We need the pressure that brings the mean nearest-neighbour distance of HfN (rock salt) to 2.2187 Å, within 0.0020 Å. Runs are made with PBE in VASP. Results can be obtained only for 0, 5, 10 and 20 GPa.

We begin at 0 GPa and get 2.2672 Å. Current result: too high. From physics, pressure usually brings the atoms closer together. So the search moves to 5 GPa. Result: 2.2538 Å.

A linear estimate puts the target near 18.1 GPa. The run at 20 GPa, the nearest available, gives 2.2191 Å. This falls within the tolerance, and the search is done.